Finding the pressure that gives a target band gap for FeS2 (Pa-3)

Question: at what pressure does the band gap of FeS2 (Pa-3) reach 0.245 eV, within 0.004 eV? I answered this with PBEsol calculations in GPAW. The setting can only take the values 0, 5, 10, 15 and 20 GPa.

At 10 GPa the result is 0.224 eV. Below the target, and one run cannot tell which way to move. At 15 GPa: 0.204 eV. From a linear estimate the target lies at about 4.8 GPa, so next is 5 GPa, the closest available. It gives 0.245 eV. That is within the tolerance of the target, so the search stops here after three runs.